The search covers 12 crystals that contain phosphorus. For each candidate, VASP calculates the formation energy with PBE. The target is −0.43 eV/atom, with a tolerance of 0.04 eV/atom. The table below gives the known volume per atom of each candidate. The values are taken from earlier calculations.

```
candidate    structure  volume per atom (Å³)
LiNi6AsP3        P-6m2                 12.22
B8Sb3As2P3        P3m1                 14.74
In3B3AsP5         P3m1                 18.86
NbMn2P12          C2/c                 14.97
Ga3InBiSb2P         Cm                 29.82
EuPd2AsP          P4mm                 18.74
Ta3NbP4           P3m1                 19.49
Ho2Co6Rh6P7        P-3                 13.46
Sc2AlGaP4       P4/mmm                 18.22
NaSbP2           Fd-3m                 47.20
HfNi4P2       P4_2/mnm                 12.15
CrFe3P2             Pm                 11.07
```

The choice of candidates is guided by earlier results for crystals that contain phosphorus. In these, the formation energy is mostly higher when the volume per atom is larger.

The first candidate is HfNi4P2. Its formation energy comes out as −0.78 eV/atom.

This result is too low. The next candidate therefore has a larger volume per atom. It is In3B3AsP5, with a volume per atom of 18.86 Å³. Its result is 0.17 eV/atom.

A linear estimate from the last two results points to a volume per atom of about 14.62 Å³. The closest remaining candidate is B8Sb3As2P3, with 14.74 Å³. Its result is 0.12 eV/atom.

The value exceeds the target. A crystal with a smaller volume per atom is chosen next: LiNi6AsP3, at 12.22 Å³. It gives −0.47 eV/atom.

This crystal is the one that was looked for. The search ends here.